The volume per atom of TaNbP2 (Imm2) is to be brought to 15.46 Å³, within 0.03 Å³, by choosing the biaxial strain in the (010) plane. Each run is an r2SCAN calculation in VASP. Restrict the search to -3, -2, -1 and 0 %, since these are the only settings at which runs can be carried out.

Run 1 at 0 %: 15.84 Å³. The value so far is too high. Since stretching a crystal usually gives it more volume, the next setting to try is -2 %, which gives 15.47 Å³. That lies within the tolerance, and the search is complete after two runs.